The density of YB2 (P6/mmm) as a function of the strain along [1-100] under uniaxial stress

Using GPAW with PBEsol, we search for the strain along [1-100] under uniaxial stress at which the density of YB2 (P6/mmm) equals 5.155 g/cm³ to within 0.005 g/cm³. For this question, results are available only for -1.5, -0.75, 0, +0.75 and +1.5 %.

We start with 0 % and obtain 5.185 g/cm³.

We know that stretching a crystal usually lowers its density. With the current value too high, this points to +0.75 % as the next setting, and the run there gives 5.158 g/cm³.

With this, the target of 5.155 g/cm³ is met within the tolerance, and we stop.